To find a crystal with a transverse speed of sound of 3.5 km/s within 0.1 km/s among 16 crystals of two elements, candidates are calculated one after another with MACE-MPA-0 in MACE 0.3.16. Known values of mean atomic mass for the candidates are as follows.

```
candidate    structure  mean atomic mass (u)
LaN          rock salt                  76.5
Cu5Mo             R-3c                  68.9
KSb2       cubic Laves                  94.2
AlW2              Fmmm                 131.6
Co2C              Pnnm                  43.3
Mn2N             P-31m                  41.3
FeCo3             C2/m                  58.2
TaAg3       Cu3Au type                 126.1
NbAs            I4_1md                  83.9
LaGe3       Cu3Au type                  89.2
Co3Pd             C2/m                  70.8
CuRh           WC type                  83.2
Si7Sn5            P3m1                  65.8
VCu3          P6_3/mmc                  60.4
Mo2N             P-31m                  68.6
Co3Te4           Fd-3m                  98.2
```

The choice is guided by earlier results for crystals of two elements: in these, a higher mean atomic mass mostly comes with a lower transverse speed of sound.

The search opens with Co3Te4, at 2.4 km/s. With the result below the target, the search moves to a lower mean atomic mass and takes Co2C (43.3 u), which gives 2.9 km/s. This is too low, so a crystal with a lower mean atomic mass is next: Mn2N, with 41.3 u. It gives 3.4 km/s. The search therefore ends here, with this crystal as the one sought.